Dependence of the change in volume per atom of NbN (NiAs type) on pressure

The aim is to find the pressure for which NbN (NiAs type) has a change in volume per atom of -5.16 %, to within 0.20 %. Calculations with vdW-DF-cx, carried out in SIESTA, serve this purpose. Calculations can be performed only at the following settings: 5, 10, 15 and 20 GPa.

An initial calculation at 15 GPa yields -4.02 %.

The value exceeds the target, but one run gives no indication of the direction to take. A second run at 10 GPa gives -2.76 %.

According to a linear estimate from the last two runs, the target lies at about 19.5 GPa. The calculation is carried out at 20 GPa, the nearest available setting, and produces -5.19 %.

This value lies within the tolerance, and the search concludes.